**Finding the strain along [1-100] under uniaxial stress that gives Nb2VN3 (R32) a wanted density**

The task: find the strain along [1-100] under uniaxial stress at which Nb2VN3 (R32) has a density of 7.54 g/cm³, to within 0.01 g/cm³. Each run is an r2SCAN calculation in VASP. The choice is limited to 0, +0.8, +1.6 and +2.4 %, the only settings at which runs can be made.

A first run at 0 % gives 7.60 g/cm³. Because stretching a crystal usually lowers its density, a value that is too high points to +1.6 %. That run gives 7.54 g/cm³. That is close enough to the target of 7.54 g/cm³, and we are done after two runs.